### Finding the biaxial strain in the (0001) plane that gives Zr4WC5 (R-3m) a chosen density

We seek the biaxial strain in the (0001) plane at which Zr4WC5 (R-3m) has a density of 8.26 g/cm³, to within 0.02 g/cm³, and determine it with r2SCAN calculations in VASP. We are restricted to the settings -1, 0, +1 and +2 %, since these are the only ones for which calculations can be run.

Starting at 0 %, we find 8.13 g/cm³.

The value so far is too low. Since stretching a crystal usually lowers its density, the next setting lies on the side that corrects this, and it is -1 %. It gives 8.25 g/cm³. The result meets the target of 8.26 g/cm³ within the tolerance, which ends the search after two runs.